Finding the pressure that gives MoPI (P-6m2) a wanted lattice parameter a

The question here is which pressure gives MoPI (P-6m2) a lattice parameter a of 3.3629 Å, within 0.0040 Å. We calculate the lattice parameter a with rev-vdW-DF2, using VASP 6.6.1. For this question, the available settings are 0, 1, 2 and 4 GPa, and we cannot compute any values in between.

The search starts at 0 GPa, where the result is 3.4019 Å. The current value is too high, and pressure usually shortens the lattice parameters. The next setting is therefore 1 GPa. It returns 3.3809 Å. We fit a straight line to the last two runs and find the target at roughly 1.9 GPa. Running at 2 GPa, the nearest available setting, gives 3.3621 Å. This meets the target of 3.3629 Å within the tolerance, and the search finishes after three runs.